The question is which of 13 crystals of space group Pc has a density of 8.732 g/cm³, within 0.200 g/cm³. The density is calculated for one candidate at a time with SevenNet-0 in SevenNet 0.13.0. For all candidates, the mean atomic mass is available beforehand, as listed below.

| candidate | mean atomic mass (u) |
|---|---|
| Li2Ga2S3O | 33.2 |
| HfNbO4 | 55.9 |
| Li2AlGaO4 | 21.8 |
| Li2MgSnSe4 | 59.1 |
| TaNbP2 | 84.0 |
| Cd2SiGeN4 | 47.7 |
| Nb2AsP | 72.9 |
| SiGeO4 | 27.5 |
| Mg2GeSnN4 | 37.0 |
| SnSeS | 76.6 |
| ZrTiO4 | 33.8 |
| AlGaAg2O4 | 47.1 |
| HfWO4 | 71.1 |

Among crystals of space group Pc, earlier results indicate that a higher mean atomic mass mostly goes with a higher density. The search uses this as a guide. For HfNbO4, the first candidate, the result is 8.319 g/cm³. To bring the result up, a candidate with a higher mean atomic mass is needed. The next calculation is for Li2MgSnSe4, with a mean atomic mass of 59.1 u, and gives 3.708 g/cm³. The value for Li2MgSnSe4 lies further from the target than before, although the rule of thumb suggested otherwise. Factors other than the mean atomic mass therefore play a role. The search is continued. Since the value falls short of the target, the next candidate should have a higher mean atomic mass. The calculation for TaNbP2, whose mean atomic mass is 84.0 u, gives 8.686 g/cm³. The result matches the target of 8.732 g/cm³ within the tolerance, so this crystal is the one sought, found after three runs.